The task is to find, among 14 crystals that contain barium, a crystal with a formation energy of −0.953 eV/atom, to within 0.100 eV/atom. Each candidate is calculated separately with MACE-MPA-0 in MACE.

Earlier calculations give the mean nearest-neighbour distance of each candidate. The table below lists these values.

| candidate | structure | mean nearest-neighbour distance (Å) |
|---|---|---|
| BaTaAlPbO6 | F-43m | 2.15 |
| Ba2ZrSnO6 | Fm-3m | 2.28 |
| BaSrSn2S6 | Imm2 | 2.67 |
| Ba2CoAgAs2 | Pmm2 | 2.77 |
| Ba3HfNb2O9 | P4/mmm | 2.25 |
| BaIn2SnO6 | P4/mmm | 2.26 |
| Ba2TaAsO6 | Fm-3m | 2.22 |
| ThBaTe4 | C2/m | 3.19 |
| BaCaTiNbO6 | P4mm | 2.14 |
| Ba2ZrTaO6 | Fm-3m | 2.24 |
| Ba6TeCN2 | P-6m2 | 2.89 |
| BaTiO3 | P4mm | 2.10 |
| BaSrTiRuO6 | P4/nmm | 2.15 |
| BaCa2Bi2 | Cmc2_1 | 3.28 |

Among crystals that contain barium, a larger mean nearest-neighbour distance has mostly gone with a higher formation energy in earlier results. This helps us decide which candidate to try.

Our first calculation is for ThBaTe4. The formation energy is −1.273 eV/atom.

We are below the target, so the next crystal should have a larger mean nearest-neighbour distance. BaCa2Bi2 fits, with 3.28 Å, and gives −0.911 eV/atom.

This is within the tolerance of the target, so this crystal is the one we were looking for.